# The pressure at which Si3SnO8 (C2/m) reaches a chosen density

At which pressure does the density of Si3SnO8 (C2/m) reach 5.297 g/cm³, within 0.009 g/cm³? Calculations with PBEsol in VASP 6.6.1 answer this. Keep in mind that the crystal can be computed at 0, 3, 6 and 9 GPa only.

The first run, at 0 GPa, gives 5.177 g/cm³. It is known that pressure raises the density. Since the value so far is too low, this points the search toward 6 GPa, and that setting gives 5.292 g/cm³. No more runs are needed, since this result is within the tolerance of the target.